Finding the thickness of a film with (11-20) faces that gives Ti2Pt2SiGe (R3m) a chosen mean nearest-neighbour distance

The aim is a mean nearest-neighbour distance of 2.4767 Å for Ti2Pt2SiGe (R3m), within 0.0010 Å, and the setting to vary is the thickness of a film with (11-20) faces. Each run is an r2SCAN calculation in the unnamed plane-wave code. The runs I have available cover 4.2, 6.2, 8.3 and 10.4 Å and nothing in between.

Starting at 8.3 Å, I find 2.4802 Å.
The result lies above the target, and a second run is needed to find the direction. At 4.2 Å it comes out at 2.4413 Å.
Since the results at 4.2 Å and 8.3 Å bracket the target, the next run is at 6.2 Å, between them. This gives 2.4772 Å.
The result lies within the tolerance of the target, so I am done after three runs.